We sought to identify which of 9 crystals that contain germanium has a volume per atom of 19.060 Å³, to within 0.400 Å³, by calculating the volume per atom of one candidate at a time with r2SCAN in VASP.

Below, the candidates are listed together with their previously known mean atomic mass.

```json
[
  {"candidate": "Ge3N4", "structure": "P31c", "mean atomic mass (u)": 39.13},
  {"candidate": "Ge5Se3S2", "structure": "C2/m", "mean atomic mass (u)": 66.42},
  {"candidate": "GeSnS4", "structure": "I-4", "mean atomic mass (u)": 53.26},
  {"candidate": "Ge3Sn", "structure": "Cm", "mean atomic mass (u)": 84.15},
  {"candidate": "Ge4PbTe2Se3", "structure": "R3m", "mean atomic mass (u)": 98.98},
  {"candidate": "LiAlGe", "structure": "P4/nmm", "mean atomic mass (u)": 35.52},
  {"candidate": "Si3Ge4C", "structure": "P3m1", "mean atomic mass (u)": 48.35},
  {"candidate": "Mg2Ge2Te3Se3", "structure": "Cm", "mean atomic mass (u)": 81.36},
  {"candidate": "GeO2", "structure": "C222_1", "mean atomic mass (u)": 34.88}
]
```

Among crystals that contain germanium, earlier results show that a higher mean atomic mass generally goes with a larger volume per atom. This trend guided the choice of candidates.

We began with Mg2Ge2Te3Se3, for which the volume per atom was calculated to be 27.665 Å³. Since the value was too high, Si3Ge4C was calculated next, its mean atomic mass of 48.35 u being lower. The result was 18.881 Å³. This crystal thus satisfies the target of 19.060 Å³ and concludes the search.